### Tuning the work function of AlGaCo2 (P4/mmm) by thickness of a film with (110) faces

We look for the thickness of a film with (110) faces that brings the work function of AlGaCo2 (P4/mmm) to 4.791 eV, to within 0.007 eV, with PBE calculations run in VASP 6.6.1. Only 4.1, 6.1, 8.1 and 10.1 Å are available as settings for the runs.

At 8.1 Å, the first result is 4.839 eV. Since one run cannot tell which way lowers the value, the next run is at 4.1 Å, giving 4.706 eV. The next run, at 6.1 Å, lies inside the bracket formed by 4.1 Å and 8.1 Å, which contains the target. It gives 4.791 eV. The result is close enough to 4.791 eV, and the search ends here.